Among 13 crystals that contain tin, the aim was to find one whose mean nearest-neighbour distance is 2.0971 Å, give or take 0.0300 Å. Each candidate was calculated in turn with LDA, using SIESTA.

The mean atomic mass of each candidate, which was already available, is shown in the table that follows.

```
candidate             mean atomic mass (u)
CaLi2SnO4 (P-3m1)                     29.6
LiIr2Sn (Heusler)                    127.5
SnPbTe2 (R-3m)                       145.3
Ag2Au3Sn (C2/m)                      154.2
ZnSn2O3 (P4/nmm)                      58.5
Ba2TiSnO6 (Fm-3m)                     53.7
Sn3Pb4Se7 (R3m)                      124.1
Mg2Sn (antifluorite)                  55.8
Ge7Sn (Amm2)                          78.4
SnPb2S3 (I4/mmm)                     104.9
Nb2SnPbO6 (P4/mmm)                    60.8
AlSnS2F (P4/mmm)                      45.8
WSnSe4 (P2/m)                        103.1
```

Among crystals that contain tin, a higher mean atomic mass usually goes with a larger mean nearest-neighbour distance, at least in earlier results. That steered which candidates I picked. First up was AlSnS2F, at 2.2852 Å. That is too high, so the next candidate had a lower mean atomic mass: CaLi2SnO4, at 29.6 u. It gave 2.0802 Å. This crystal fits the target, so no further candidates needed checking.